### Which biaxial strain in the (110) plane gives the target band gap for KMgSb (P4/nmm)

The target was a band gap of 1.643 eV for KMgSb (P4/nmm), with a tolerance of 0.006 eV, and the setting to find was the biaxial strain in the (110) plane. All runs used r2SCAN+D4 in VASP 6.6.1. Runs were possible at -4.5, -3, -1.5 and 0 % and at no other settings.

At -1.5 %, the first result was 1.687 eV.

Too high, and one point was not enough to know the direction. A second run at 0 % gave 1.722 eV.

A straight line through the last two runs reached the target at about -3.4 %. The nearest available setting was -3 %, which gave 1.645 eV.

That matched the target of 1.643 eV within the tolerance, so I stopped.